### Selection from sheets that contain hafnium for a given ionisation energy

14 sheets that contain hafnium are candidates. Target ionisation energy: 6.141 eV, within 0.050 eV. Each is calculated in turn with HSE06@PBE in GPAW. All structures had been relaxed with r2SCAN+D3(BJ) before these calculations.

The table gives the band gap of each candidate, taken from earlier calculations.

| candidate | form | band gap (eV) |
|---|---|---|
| HfPtS4 | 2 layers | 1.633 |
| HfSn3S8 | 2 layers | 1.809 |
| Hf4Se3S5 | 2 layers | 1.692 |
| ZrHf2Te2S4 | 2 layers | 1.253 |
| ZrHfSn2S8 | 2 layers | 2.194 |
| ZrHf2Se6 | single layer | 1.401 |
| ZrHfSe3S | 2 layers | 1.338 |
| HfS2 | 3 layers | 2.128 |
| Hf2Se3S | single layer | 1.500 |
| ZrHf4Se10 | single layer | 1.401 |
| ZrHf3Se3S5 | 2 layers | 1.536 |
| Zr2Hf3S10 | single layer | 2.199 |
| HfSeS | 5 layers | 1.409 |
| HfPt2S6 | single layer | 2.416 |

The choice is guided by earlier results for sheets that contain hafnium: where the band gap is larger, the ionisation energy is mostly higher.

HfS2 first: 6.910 eV. The result is too high, so Hf2Se3S follows, its band gap smaller at 1.500 eV. Result 6.151 eV. That meets the target. The search ends with this crystal after two runs.